This page records a search among 11 crystals of space group I-4m2 that contain lead for a formation energy of 0.15 eV/atom (tolerance 0.02 eV/atom). Calculations were done one by one with PBE in CP2K 2026.2. I collected the volume per atom of the candidates from earlier calculations in this table:

```
candidate   volume per atom (Å³)
Sn4Pb                       38.4
GePb3C2                     24.2
SiPb                        24.7
Si4Ge5Pb                    24.0
GaPb                        26.9
Ge4Pb                       27.7
PbBi2Te2S2                  32.0
GePb                        26.7
Si4PbC5                     11.9
Si4Pb                       23.8
Si4Ge2PbC3                  16.2
```

The choice follows a trend seen earlier among crystals of space group I-4m2 that contain lead, where a larger volume per atom mostly goes with a lower formation energy. First candidate: GePb3C2, with 1.16 eV/atom. That is too high, so next is a crystal with a larger volume per atom: Sn4Pb, with 38.4 Å³. It gives 0.06 eV/atom. Since the result is below the target, I picked Ge4Pb, with a smaller volume per atom of 27.7 Å³. Its result is 0.14 eV/atom. This is the crystal I was looking for, so the search ends here.